**Biaxial strain in the (001) plane as a handle on the volume per atom of Ga2CuAgSe4 (I-4)**

For Ga2CuAgSe4 (I-4), we want the biaxial strain in the (001) plane that gives a volume per atom of 24.38 Å³ within 0.04 Å³. Calculations with PBE in VASP settle this. The set of possible settings is limited to -2, -1, 0, +1 and +2 %.

We start at 0 % and obtain 24.20 Å³.

The value so far is too low. Since stretching a crystal usually gives it more volume, the next run uses +1 %, which gives 24.38 Å³. This is within the tolerance, so the search ends here.